The question considered here is which pressure gives TiTaSi3Ge (C2) a density of 7.250 g/cm³, to within 0.010 g/cm³. It is answered with PBE calculations carried out in CP2K. The set of settings at which calculations were possible is limited to 0, 1.5, 3, 4.5 and 6 GPa.

At 0 GPa, the initial run yields 7.140 g/cm³. The value obtained so far is too low. Since pressure raises the density, the next run uses 1.5 GPa, which gives 7.212 g/cm³.

The last step moved the value in the right direction but not far enough, so the next calculation goes further, to 3 GPa. It gives 7.281 g/cm³. No setting satisfies the requirement. The target, 7.250 g/cm³, falls between the results obtained with the neighbouring settings 1.5 GPa and 3 GPa, and neither is within the tolerance. Setting 3 GPa comes nearest, with 7.281 g/cm³. Interpolating linearly between the two gives approximately 2.3 GPa.